We seek the strain along [0001] under uniaxial stress at which Mn3GaFe3Bi (P-6m2) has a density of 9.355 g/cm³, within 0.008 g/cm³. The calculations use PBE in GPAW 26.7.0. Only the following settings can be computed: -3, -2, -1 and 0 %.

A run at 0 % comes first. It returns 9.341 g/cm³.

The value so far is too low. We know that stretching a crystal usually lowers its density. The next setting is therefore −1 %. It gives 9.381 g/cm³.

The target 9.355 g/cm³ lies between the results for −1 % and 0 %. No setting exists between these two. Neither result is within the tolerance. The best available is 0 %, giving 9.341 g/cm³. A line through both results meets the target at roughly −0.4 %.